# SiO2 (rutile): the share of O replaced by N needed for a target lattice parameter c

Target: a lattice parameter c of 2.741 Å, within 0.002 Å, for SiO2 (rutile). Setting varied: share of O replaced by N. Method: PBE in VASP 6.6.1. The accessible settings are limited to 0, 6.25, 12.5 and 25 %.

The first run, at 12.5 %, gives 2.716 Å.

Below the target, and with one run the way to go is unclear. The run at 0 % gives 2.693 Å.

A straight line through the two latest results meets the target near 26.1 %, so the next run uses 25 % and gives 2.742 Å.

That result meets the target of 2.741 Å within the tolerance. The search stops after three runs.